# Locating the biaxial strain in the (100) plane that yields a desired mean nearest-neighbour distance for Ca4HfN4 (P-1)

Using Quantum ESPRESSO with PBEsol, we search for the biaxial strain in the (100) plane that brings the mean nearest-neighbour distance of Ca4HfN4 (P-1) to 2.208 Å within 0.001 Å. No setting other than -2, -1, 0, +1 and +2 % can be sampled.

Starting from +1 %, the calculation gives 2.219 Å.
The value obtained so far is too high. It is known that stretching a crystal usually moves its atoms apart, so the search moves to 0 % and obtains 2.215 Å.
Drawing a straight line through the last two results points to about −1.7 %. The run at −2 %, closest to this, gives 2.200 Å.
From a straight line through the last two runs, the target lies near −0.9 %. Running at the nearest setting, −1 %, yields 2.209 Å.
This lies within the tolerance, and the search ends after four runs.